# Matching a desired formation energy across crystals of four elements

The aim was to identify, among 17 crystals of four elements, a crystal whose formation energy is -1.328 eV/atom to within 0.100 eV/atom, with each candidate calculated in turn by PBEsol in GPAW. For each candidate, the table below gives the volume per atom obtained in earlier calculations.

```
candidate     structure  volume per atom (Å³)
Zn3Be3Se5S         P3m1                  19.2
LiLaAu4Ge4         P4mm                  20.4
Ta3Mo3Si2C4        P3m1                  12.2
LuYV2O8           I-4m2                  12.9
Ca2LaPC            P4mm                  24.6
MgZn2HgTe4        I-42m                  30.7
Mg3PbSe2S2         Cmmm                  21.1
Ba2SrZr3O9         Cmmm                  14.4
Ti2NClF2           Pmmm                  13.2
SiGeSn2O8           I-4                  10.1
MnNiRhSi          F-43m                  12.2
Al2In4Sb3As3         C2                  29.1
K3Na3Li6As4          Cm                  25.9
RbNaSeO4          P-3m1                  16.2
CdHg2Te2S          Imm2                  31.1
Na4SrCS           P-6m2                  23.2
Mn2Cd2Te3Se          Cm                  30.5
```

In earlier results for crystals of four elements, crystals with a larger volume per atom mostly had a higher formation energy as well, which guides the selection here. The first candidate is LiLaAu4Ge4, with a calculated formation energy of -0.398 eV/atom. With the result above the target, we turned to Ba2SrZr3O9, whose volume per atom of 14.4 Å³ is smaller, and found -3.368 eV/atom. A linear estimate from the last two results places the target near a volume per atom of 18.5 Å³. The closest remaining candidate is Zn3Be3Se5S, with 19.2 Å³. It gives -0.728 eV/atom. On a linear estimate from the two most recent results, the target corresponds to a volume per atom near 18.1 Å³. The closest remaining candidate is RbNaSeO4, at 16.2 Å³. Its result is -1.371 eV/atom. The search therefore ends with this crystal, which is the one that was sought.